# Selection of crystals that contain gold by maximum zone-centre phonon frequency without LO shift

Which of 12 crystals that contain gold has a maximum zone-centre phonon frequency without LO shift of 133.5 cm⁻¹, within a tolerance of 10.0 cm⁻¹? To answer this, the maximum zone-centre phonon frequency without LO shift is computed for each candidate in turn with PBEsol in VASP 6.6.1. The table below gives the mean atomic mass, known in advance, for every candidate.

| candidate | mean atomic mass (u) |
|---|---|
| CsAuBr3 (I4/mmm) | 114 |
| HfZnAu2 (Heusler) | 159 |
| InAgAu (half-Heusler) | 140 |
| CdAgAuSiS4 (I-4) | 72 |
| InNi2AuBi (P3m1) | 128 |
| YAuO2 (P6_3/mmc) | 79 |
| AgAuSe (Cmcm) | 128 |
| CoAuSn4 (P4/mmm) | 122 |
| TiCu2Au (P4/mmm) | 93 |
| Ag2AuPd (Pmm2) | 130 |
| Co2AuSn (P4/mmm) | 108 |
| AuSn3 (Cu3Au type) | 138 |

Earlier results for crystals that contain gold show that those with a higher mean atomic mass mostly have a lower maximum zone-centre phonon frequency without LO shift, and this tendency guides the choice of candidates.

Starting with TiCu2Au, the calculated maximum zone-centre phonon frequency without LO shift amounts to 228.1 cm⁻¹. Because this value is above the target, the next calculation concerns CsAuBr3, whose mean atomic mass is higher, at 114 u. It returns 236.2 cm⁻¹. The calculation for CsAuBr3 departs from the target rather than approaching it. This indicates that other factors besides the mean atomic mass play a part. The search goes on. As the result is too high, Ag2AuPd is chosen next, its mean atomic mass of 130 u being higher. It produces 187.8 cm⁻¹. Joining the last two results by a straight line indicates a mean atomic mass of roughly 148 u for the target. The nearest remaining candidate is InAgAu (140 u), which gives 140.3 cm⁻¹. With this value the search is complete, as this crystal meets the requirement.